### Tuning the volume per atom of NbW3S8 (Pmm2) by biaxial strain in the (010) plane

For NbW3S8 (Pmm2), the biaxial strain in the (010) plane is sought at which the volume per atom equals 17.309 Å³ within a tolerance of 0.030 Å³. The volume per atom is calculated with PBE+D3(BJ) using VASP. Calculations are available only at -1, -0.5, 0, +0.5 and +1 %.

Starting at 0 %, the calculation gives 17.613 Å³.

Stretching a crystal usually gives it more volume, as is known. As the value so far is too high, the search continues with −1 %, which produces 17.309 Å³.

This satisfies the tolerance. The search therefore ends, having required two runs in total.